We look for a longitudinal speed of sound of 6.8 km/s, within 0.2 km/s, among 16 crystals of space group Cm. Each candidate is calculated in turn with MACE-MPA-0 in MACE. The table below collects the volume per atom for every candidate, as found in earlier calculations.

```
candidate       volume per atom (Å³)
Si5GeSn2C2                     18.79
Mg2ZnCd3Te2Se4                 30.11
MgZn2HgO4                      13.67
CuSn5O6                        19.84
Si4Ge4Sn3Pb                    26.28
Zn4Cd2TeSe2S3                  24.75
LaLuTaAsO8                     12.79
Al4GaSb5                       29.89
Nb3Si4Ge2C5                    12.68
Zn4Cd2Te2SeS3                  25.80
TiTaNb5N7                      10.80
HfSi3Ge2C2                     14.93
Hf2Ta3C5                       12.29
Tl3AsSe2S                      31.16
ZrNb2CrN4                      10.90
AlGa2InSb4                     31.28
```

In previous results for crystals of space group Cm, the longitudinal speed of sound is mostly lower when the volume per atom is larger. That trend guides which candidate to try.

1. The search begins with MgZn2HgO4, whose longitudinal speed of sound is 4.7 km/s.
2. The result is too low. We move to a crystal with a smaller volume per atom, TiTaNb5N7 (10.80 Å³), which gives 6.8 km/s.

That matches the target 6.8 km/s within the tolerance, and the search ends after two runs.